In this exercise, we look for the biaxial strain in the (0001) plane at which YIn2BiO6 (P-3m1) has a minimum direct gap of 3.745 eV, to within 0.005 eV. The calculations use HSE06@PBE in GPAW. The structures used here come from an earlier relaxation with PBEsol. The available runs cover 0, +1.5, +3 and +4.5 %, and no other settings.

The first run, at 0 %, gives 3.696 eV.

With +1.5 %, the next run gives 3.742 eV. This is the only direction left, because the first run used the last setting at one end of the range and its value was too low. The run at +1.5 % gives 3.742 eV and so meets the target. We needed two runs to get here.